Among 13 point defects in crystals that contain zinc, one is wanted with a defect formation energy of −5.572 eV, give or take 0.200 eV. The defect formation energy comes from MACE-MPA-0 calculations in MACE, run for one candidate at a time. From earlier calculations, the candidates have the following values of maximum shift of a host atom.

```
candidate  crystal structure                                             defect  max. shift of a host atom (Å)
Zr3ZnCu2               Fd-3m                   O interstitial, cell of 25 atoms                           0.03
MgZnCdO3                P3m1                  Li interstitial, cell of 25 atoms                           0.36
Mg2ZnCdO4                 Cm  Cd-on-Zn antisite (site 2 of 2), cell of 32 atoms                           0.11
HfZn2            cubic Laves                Hf-on-Zn antisite, cell of 24 atoms                           0.10
MgZn3TeS3               P3m1                       Mg vacancy, cell of 31 atoms                           0.15
Mg6ZnS7                 R-3m                   H interstitial, cell of 43 atoms                           0.33
Zn4SiSnO8                I-4         O vacancy (next to 1 Si), cell of 27 atoms                           0.78
Zn4SeS3                P-43m                       Se vacancy, cell of 31 atoms                           0.51
Zn2CdTe3                  Cm  Zn-on-Cd antisite (site 1 of 2), cell of 36 atoms                           0.17
MgZn3O4                 Amm2                       Mg vacancy, cell of 31 atoms                           0.34
Ta2Zn3O8                C2/c  Ta-on-Zn antisite (site 1 of 2), cell of 26 atoms                           0.31
Zn3Ag3Ge2               Pmm2         Ag vacancy (site 1 of 2), cell of 31 atoms                           0.10
ZnAlInSe4                I-4                  Cu interstitial, cell of 36 atoms                           0.11
```

The choice here is guided by earlier results for point defects in crystals that contain zinc, where a larger maximum shift of a host atom has mostly come with a higher defect formation energy.

The first crystal calculated is the Mg vacancy in MgZn3TeS3. Its defect formation energy is 4.266 eV.

That is too high, so the next candidate has a smaller maximum shift of a host atom: the O interstitial in Zr3ZnCu2, with 0.03 Å. It gives −5.502 eV.

This crystal is within the tolerance, and the search is complete.